### A search over the thickness of a film with (100) faces for a wanted work function of NbVN2 (Imm2)

At which thickness of a film with (100) faces does the work function of NbVN2 (Imm2) reach 3.686 eV, within 0.005 eV? This is answered by calculations with PBE in SIESTA 5.4.2. Before these calculations, the crystal structures had been relaxed with PBEsol. We can perform runs at 4.3, 5.7, 7.1 and 8.5 Å, but at no other settings.

We begin at 8.5 Å, which yields 3.695 eV.

The value obtained at the extreme setting used first is too high. This leaves only the settings on one side to be examined, beginning with 7.1 Å, for which the calculation gives 3.683 eV. That is within the tolerance, and no further run is needed.